Finding the shear strain between [010] and [001] that gives Fe5Ni4AgPt2 (Pmm2) a target mean nearest-neighbour distance

This workflow looks for the shear strain between [010] and [001] that brings the mean nearest-neighbour distance of Fe5Ni4AgPt2 (Pmm2) to 2.6036 Å, with a tolerance of 0.0010 Å. The calculations use MACE-MPA-0 in MACE 0.3.16. No run can be made at settings other than 0, +0.75, +1.5 and +2.25 %.

At +1.5 %, the first calculation gives 2.5957 Å. The result lies below the target. With only one run, the direction is not yet known, so the next run is placed at +2.25 %. It gives 2.5864 Å. A straight line through the last two runs reaches the target at about +0.86 %. The nearest available setting is +0.75 %, which gives 2.6037 Å. With this result inside the tolerance, the workflow stops, having used three runs in total.